The question is which share of Te replaced by S brings the density of states near the Fermi level of ZrVTe8 (P422) to 0.32 states/eV per atom, within 0.01 states/eV per atom. Calculations with PBEsol in VASP 6.6.1 answer it. The available settings are limited to 0, 62.5, 87.5 and 100 %.

The first run, at 100 %, gives 0.29 states/eV per atom. The first run used the setting at one end of the range, and its value came out too low. That leaves only the settings on one side, so 62.5 % is tried next. It gives 0.36 states/eV per atom.

From a straight line through the two latest results, the target is expected near 84 %. At 87.5 %, the nearest setting available, the result is 0.32 states/eV per atom. The target is 0.32 states/eV per atom, and this result is within tolerance. The search ends after three runs.